Target: film height of 3.294 Å for ZrTeSe (single layer), within 0.008 Å. Setting to vary: biaxial strain in its plane. Calculations with PBE in GPAW. The available settings are -2, -1, 0, +1 and +2 %. Nothing in between can be run.

First calculation at -2 % gives 3.448 Å. The first run used the setting at one end of the range. Its value was too high. Only settings on one side are left, so -1 % is next. It gives 3.405 Å. A line through the last two points hits the target near +1.6 %. Closest option is +2 %. Got 3.293 Å. The result is within the tolerance. The search is finished after three runs.

Run list, oldest first:

```
strain (%),height (Å)
-2,3.448
-1,3.405
2,3.293
```